Calculations with PBEsol in VASP 6.6.1 are used to find the biaxial strain in the (0001) plane at which Li4NCl (R-3m) has a basal-plane lattice thermal conductivity at 300 K of 3.15 W/(m K). A deviation of up to 0.04 W/(m K) is accepted. Only -1, -0.5, 0, +0.5 and +1 % are possible as settings for the runs.

The first setting is 0 %, and it gives 3.58 W/(m K). That is too high. One run does not show which way to go, so a second run is made at -0.5 %. It gives 3.79 W/(m K). By a linear estimate from the last two runs, the target lies at about +1.02 %. The next run uses the nearest setting, +1 %, and gives 3.14 W/(m K). This is within the tolerance, and the search ends after three runs.

The following table gives each run in sequence, from first to last.

| strain (%) | basal-plane lattice thermal conductivity at 300 K (W/(m K)) |
|---|---|
| 0 | 3.58 |
| -0.5 | 3.79 |
| 1 | 3.14 |